# Crystals that contain aluminium: looking for a chosen minimum direct gap

This search covers 16 crystals that contain aluminium. The goal is a minimum direct gap of 1.54 eV within 0.09 eV, and we calculate candidates one at a time using r2SCAN in VASP. We took structures that had already been relaxed with rev-vdW-DF2. The table below lists the mean atomic mass of each candidate, which is already known.

```
candidate  structure  mean atomic mass (u)
AlB4PN4           Cm                 15.72
AlBN2           Pmma                 16.45
AlB3P4          Pmm2                 22.91
AlBN2          P-62m                 16.45
AlBN2           C2/m                 16.45
AlB3P2N2        Pmm2                 18.67
AlBP2          P-6m2                 24.93
Al3B5As8        Pmm2                 45.90
Al3B5P8         Pmm2                 23.92
AlInAsCl         R3m                 63.04
AlBN2           Pmm2                 16.45
AlBN2           Amm2                 16.45
AlBN2             Cm                 16.45
AlB2N3          C2/m                 15.10
AlB3N4         P-6m2                 14.43
AlB3As4         Pmm2                 44.89
```

Among crystals that contain aluminium, a higher mean atomic mass has mostly gone with a smaller minimum direct gap in earlier results. We use that to guide the choice.

The search begins with AlBN2 (Pmm2). Its minimum direct gap is 3.31 eV. The value lies above the target, and AlB3As4, whose mean atomic mass of 44.89 u is higher, is tried next. The result is 1.24 eV. That is too low, so a crystal with a lower mean atomic mass is next: AlBP2, whose mean atomic mass is 24.93 u. It gives 0.56 eV. The step to AlBP2 went against expectations and away from the target. The mean atomic mass alone does not decide the outcome, and we continue from here. We are below the target. The next crystal, AlB3P2N2, has a lower mean atomic mass (18.67 u) and gives 1.57 eV. That matches the target of 1.54 eV, and the search ends after four runs.